This section reports on a search for the share of S replaced by Se at which LiS (P6_3/mmc) attains a band gap of 0.59 eV, with a tolerance of 0.05 eV. All runs use r2SCAN+rVV10 in VASP. Calculations can be carried out only at the following settings: 0, 25, 50, 75 and 100 %.

The initial run was made at 0 % and produced 1.37 eV. The first run used the setting at one end of the range, and its value came out too high. That leaves only the settings on one side, so 25 % is tried next. It gives 1.02 eV.

A straight line through the last two runs reaches the target at about 56 %. The nearest available setting is 50 %, which gave 0.78 eV. On a straight-line estimate through the last two results, the target lies at about 70 %. The next run was therefore made at 75 %, the nearest possible setting, and gave 0.58 eV. The tolerance is met, and the search is accordingly closed.